We have 11 crystals of space group I4/mcm that contain oxygen and want one with a volume per atom of 10.795 Å³, within 0.200 Å³. The volume per atom is calculated for one candidate at a time, with PBEsol using VASP 6.6.1. For each candidate we already know the mean atomic mass, as the following table shows.

\begin{tabular}{lr}
\hline
candidate & mean atomic mass (u) \\
\hline
ScAlO3 & 23.99 \\
CaSnO3 & 41.36 \\
LaScO3 & 46.37 \\
PbTiO3 & 60.61 \\
MgMnO3 & 25.45 \\
CaTiO3 & 27.19 \\
SrPbO3 & 68.56 \\
Ca3TiO5 & 27.57 \\
SrSnO3 & 50.87 \\
AlGaO3 & 28.94 \\
Ba3TiO5 & 59.98 \\
\hline
\end{tabular}

For crystals of space group I4/mcm that contain oxygen, a higher mean atomic mass has mostly gone together with a larger volume per atom in earlier results. We use this to decide which candidate to try.

1. We begin with Ba3TiO5. Its volume per atom comes out as 17.438 Å³.
2. Too high. ScAlO3, with a lower mean atomic mass of 23.99 u, comes next. It yields 9.334 Å³.
3. Joining the last two results with a straight line points to a mean atomic mass near 30.48 u. The closest remaining candidate is AlGaO3, at 28.94 u, which yields 9.385 Å³.
4. That is too low, so the next candidate should have a higher mean atomic mass: CaSnO3, at 41.36 u. It gives 12.572 Å³.

After four runs, it is worth taking stock. The rule behind the search, together with the values computed so far, places the wanted mean atomic mass between 28.94 u and 41.36 u. None of the candidates left to try has a value in that interval, so the search stops at this point. Of the crystals computed, AlGaO3 came closest, at 9.385 Å³.